The pressure at which the minimum direct gap of AlGaAu2S4 (I-4) reaches 0.55 eV, within 0.01 eV, is sought by calculations with PBE in VASP 6.6.1. The available settings are limited to 0, 1.5, 3, 4.5 and 6 GPa.

The search is started at 0 GPa, where 0.30 eV is obtained. The first run was made at one end of the available settings, and its value was too low. Only settings on one side remain, so 1.5 GPa was run next. It gave 0.36 eV.

A straight line through the last two runs reaches the target at about 6.3 GPa. The nearest available setting, 6 GPa, gives 0.55 eV. The tolerance is met, and the search is concluded after three runs.